Which pressure gives Li8PtO6 (R-3) a lattice parameter c of 15.00 Å, within 0.02 Å? Calculations with PBEsol, carried out in SIESTA, settle this. The accessible settings are limited to 0, 2.5, 5 and 10 GPa.

Starting at 5 GPa, the calculation returns 14.73 Å. The value so far is too low. It is known that pressure usually shortens the lattice parameters. The next run therefore uses 0 GPa, which gives 15.00 Å. The target of 15.00 Å is thus met within the tolerance. The search ends after two runs.